This search goes through 9 elemental crystals to find a net spin moment per atom of 0.76 μB, within 0.08 μB. We calculate the net spin moment per atom with r2SCAN+rVV10 in VASP for one crystal at a time.

The following table collects the density of states near the Fermi level of the candidates, as earlier calculations give it.

```
candidate  structure  DOS within 0.2 eV of the Fermi level (states/eV per atom)
Ni               bcc                                                       1.10
Ir               bcc                                                       1.06
Co               fcc                                                       0.65
Co               hcp                                                       0.80
Fe               fcc                                                       0.81
Ni            I4/mmm                                                       1.04
Ni               hcp                                                       1.51
Co          P6_3/mmc                                                       0.69
Fe               bcc                                                       0.74
```

The choice follows a trend from earlier results for elemental crystals: those with a higher density of states near the Fermi level mostly have a smaller net spin moment per atom.

A first calculation for Co (fcc) yields 1.80 μB.

Since the value is too high, we choose Ir, with a higher density of states near the Fermi level of 1.06 states/eV per atom. The calculation gives 0.76 μB.

The crystal thus fulfils the condition, and the search ends after two runs.